Among 9 crystals that contain germanium, a crystal with a mean nearest-neighbour distance of 2.224 Å, within 0.020 Å, was sought. Candidates were calculated one after another using PBEsol in the unnamed code. The table below gives the known mean atomic mass of each candidate.

| candidate | structure | mean atomic mass (u) |
|---|---|---|
| Pt4Si5Ge3 | P-43m | 95 |
| Si3Ge6Sn | Cm | 64 |
| SiGe3C2 | P6_3/mmc | 45 |
| SiGe13 | R3m | 69 |
| ZrCoSi2Ge2 | C2 | 59 |
| Hf3GeO8 | Cmmm | 61 |
| Zn2GeO3 | P6_3mc | 42 |
| BaGe2 | CdI2 type | 94 |
| Ge3Sn2C | P3m1 | 78 |

For crystals that contain germanium, earlier results indicated that mean nearest-neighbour distance mostly rose with mean atomic mass, with a higher mean atomic mass giving a larger mean nearest-neighbour distance. Candidates were chosen accordingly.

1. Starting with Zn2GeO3, the result was 1.990 Å.
2. To bring the value up toward the target, ZrCoSi2Ge2 was taken next for its higher mean atomic mass of 59 u. The result was 2.578 Å.
3. The last two results, joined by a straight line, suggested a mean atomic mass of about 49 u. The next run was therefore for SiGe3C2, at 45 u, and gave 2.226 Å.

This crystal met the tolerance, and the search ended with it. In total, three runs were made.